### A crystal with a chosen maximum zone-centre phonon frequency without LO shift among crystals of space group R3m

We look for a crystal among 11 crystals of space group R3m with a maximum zone-centre phonon frequency without LO shift of 603.8 cm⁻¹. A result within 20.0 cm⁻¹ counts. Each candidate is calculated on its own with PET-OMat-S in UPET.

We already have the bulk modulus for each candidate from earlier calculations. Here they are.

```
candidate	bulk modulus (GPa)
Si4PbC5	170
Hf2Ti2NbN5	266
ZrHf4CN4	240
Al5Bi2Sb3	44
Zr2Hf3CN4	242
NbCrCN	256
Ti2AlNi2P	140
Al2CoCu2	120
Hg5TeSeS3	42
Al5In2Sb2As5	56
YScAl2N4	195
```

The choice was guided by earlier results for crystals of space group R3m. In that group, those with a higher bulk modulus mostly have a higher maximum zone-centre phonon frequency without LO shift.

1. We start with NbCrCN. The result is 644.5 cm⁻¹.
2. This is too high. So we pick a crystal with a lower bulk modulus: ZrHf4CN4, with 240 GPa. It gives 597.7 cm⁻¹.

This is within the tolerance. So this crystal is the one, found after two runs.